# Choosing the biaxial strain in the (0001) plane at which Na2TaNbO6 (R3) attains a required maximum zone-centre phonon frequency without LO shift

For Na2TaNbO6 (R3), which biaxial strain in the (0001) plane gives a maximum zone-centre phonon frequency without LO shift of 932.37 cm⁻¹, within 2.00 cm⁻¹? We answer this with calculations in SevenNet 0.13.0, using SevenNet-0+D3(BJ). Only the settings -3, -1.5, 0, +1.5 and +3 % are available for calculation.

The first run, at 0 %, gives 914.02 cm⁻¹. This is below the target. With only one result, the direction is not yet known, so a second run at +1.5 % is needed. It yields 904.57 cm⁻¹.

A straight line through the last two runs reaches the target at about -2.9 %. The nearest available setting is -3 %, which gives 932.63 cm⁻¹. That is close enough to the target to count, and the search ends here.